What strain along [0001] under uniaxial stress gives Mg2ZnO3 (P-3m1) a transverse strain of 0.346 %, within 0.030 %? r2SCAN+D4 calculations in the unnamed plane-wave code provide the answer. Calculations are available only at -1.6, -0.8, +0.8 and +1.6 %.

The first result, at +1.6 %, is -0.303 %. -0.8 % comes next and gives 0.163 %. It was chosen because the value so far is too low and a crystal that is stretched in one direction usually shrinks across it. A straight line through the last two runs reaches the target at about -1.74 %. The nearest available setting, -1.6 %, gives 0.335 %. The result is within the tolerance, and no further run is needed.